A crystal with a chosen density among crystals that contain nitrogen

This entry follows a search among 13 crystals that contain nitrogen for a density of 14.02 g/cm³, to within 0.40 g/cm³. Each candidate was calculated in turn with PBE in CP2K.

The candidates are listed below together with their mean atomic mass, which was already available.

| candidate | structure | mean atomic mass (u) |
|---|---|---|
| AlIn2AsN2 | P3m1 | 59.93 |
| Hf2N | rutile | 123.66 |
| Zr2SN | P4/mmm | 57.13 |
| HfSi2GeN4O2 | P1 | 39.53 |
| Ti2SiGeN4O2 | P1 | 28.45 |
| Hf3Ge3N8 | C2 | 61.82 |
| Hf2WCN2 | P3m1 | 96.81 |
| Hf2WMoN4 | C2/m | 86.60 |
| NbMoCN | Pm | 53.72 |
| AlN | rock salt | 20.49 |
| Ti2AlN | P6_3/mmc | 34.18 |
| Ti2VCN2 | P3m1 | 31.12 |
| Mo2N | I4_1/amd | 68.64 |

Among crystals that contain nitrogen, a higher mean atomic mass has mostly gone with a higher density in earlier results, and the search uses this. The first candidate is NbMoCN, whose density comes out at 8.26 g/cm³. Below the target, so the search turns to a higher mean atomic mass. For Hf2WCN2, with a mean atomic mass of 96.81 u, the result is 14.10 g/cm³. This crystal is the one we were looking for, so the search stops here.